## Search over biaxial strain in the (010) plane for a specified density of ZrCo2SnH6 (Amm2)

The aim is to find the biaxial strain in the (010) plane that brings the density of ZrCo2SnH6 (Amm2) to 6.166 g/cm³, within a tolerance of 0.005 g/cm³. The calculations are carried out with PBE in VASP 6.6.1. No settings other than 0, +0.5, +1 and +1.5 % could be computed in this series.

The first run, at 0 %, gave 6.272 g/cm³. The present result is too high, and because stretching a crystal usually lowers its density, the appropriate side of the range is clear. The next run, at +0.5 %, returned 6.231 g/cm³. A straight line through the last two runs reaches the target at about +1.29 %. The nearest available setting, +1.5 %, gave 6.165 g/cm³. The result agrees with the target of 6.166 g/cm³ within the tolerance, so no further runs are needed. The search took three runs.